The target is a volume per atom of 24.146 Å³ for Ca2AuAs (Heusler), with a tolerance of 0.090 Å³. The setting varied is biaxial strain in the (110) plane. Each run is a PBE calculation in CP2K. The settings that can be computed are -3, -1.5, 0, +1.5 and +3 %.

The first calculation is done at -3 %. It gives 23.190 Å³. The value so far is too low. It is known that stretching a crystal usually gives it more volume. The next setting is therefore 0 %. It gives 24.146 Å³. The result of 24.146 Å³ at 0 % meets the target of 24.146 Å³. In total the search needed two runs.